Step by step: reaching a chosen strain normal to the plane in IrO2 (rutile) by changing the biaxial strain in the (110) plane

Our question is simple to state: what biaxial strain in the (110) plane brings the strain normal to the plane of IrO2 (rutile) to −0.451 %, to within 0.080 %? Calculations with PET-MAD-S 1.6 in UPET will tell us. Runs are available at -2, -1, +1 and +2 % and at no other settings.

To begin, we try −2 %. The result is 0.717 %. It helps to recall that a crystal that is stretched in a plane usually gets thinner across it. With the value too high, this points us toward +1 %, which gives −0.433 %. With −0.433 % at +1 %, the target is met, and the search is done after two runs.